Using VASP with r2SCAN, I went through 10 crystals of space group Cm one at a time to find one with a minimum direct gap of 1.66 eV, within 0.05 eV. All structures come from an earlier relaxation with PBE+D3(BJ).

Known mean atomic mass for all candidates:

```
candidate     mean atomic mass (u)
GaInTeSe                      97.8
W2Se3S                       106.1
Sn3Se4S2                      81.8
In2Bi2Te3Se3                 126.7
Sc2Bi2Te3Se3                 112.8
GaIn3Te4                     115.6
W3MoSe2S6                     83.1
AsPN2Cl4                      34.5
WMoSeS3                       75.8
GaIn3Se4                      91.3
```

Earlier results for crystals of space group Cm show that those with a higher mean atomic mass mostly have a smaller minimum direct gap. That guides which candidate to try.

In2Bi2Te3Se3 goes first and comes out at 0.45 eV.

Too low. Going to a lower mean atomic mass, I picked GaInTeSe (97.8 u), which gives 0.50 eV.

The result is below the target, so the next candidate should have a lower mean atomic mass. WMoSeS3 has 75.8 u and comes out at 1.65 eV.

That is the one. Finished after three runs.